Picking one of the crystals that contain selenium by its minimum direct gap

Among 10 crystals that contain selenium, find one with a minimum direct gap of 2.44 eV (tolerance 0.08 eV). Calculations: r2SCAN in GPAW, one candidate per run. All structures had been relaxed with PBE before these runs.

Each candidate's mean atomic mass is known in advance:

```
candidate	mean atomic mass (u)
Y2ZnSe4 (spinel)	79.9
MgZnSe2 (P-4m2)	61.9
BaHg2SnSe4 (I222)	121.6
Zn6TeSe4S (P3m1)	72.3
MgZnSe2 (R-3m)	61.9
CsScTeSe (Pmm2)	96.1
Ge2PbSe3 (P-3m1)	98.2
MgZnSeS (P3m1)	50.2
CsBiTeSe (Pmm2)	137.1
CsReSe4 (I4_1/amd)	105.8
```

Among crystals that contain selenium, those with a higher mean atomic mass have mostly had a smaller minimum direct gap in earlier results. That guides which candidate to try. MgZnSe2 (R-3m) goes first and gives a minimum direct gap of 1.17 eV. Too low. A lower mean atomic mass should help, so the next candidate is MgZnSeS, with a mean atomic mass of 50.2 u. It gives 2.47 eV. This crystal fits, so the search stops.